## Locating a target density for Ga5Sb2As3 (R3m) by varying the pressure

The question is at which pressure the density of Ga5Sb2As3 (R3m) reaches 5.93 g/cm³, to within 0.02 g/cm³. Calculations with UPET at the PET-OMAD-S level are used to answer it. Calculations are, however, available only at 0, 2, 4 and 6 GPa, so the answer must be drawn from these settings alone.

The calculation at 4 GPa returns 5.78 g/cm³. It is known that pressure raises the density. As the result obtained so far is too low, the search moves accordingly to 6 GPa, where the value is 5.92 g/cm³. This falls within the tolerance, and the search concludes after two runs.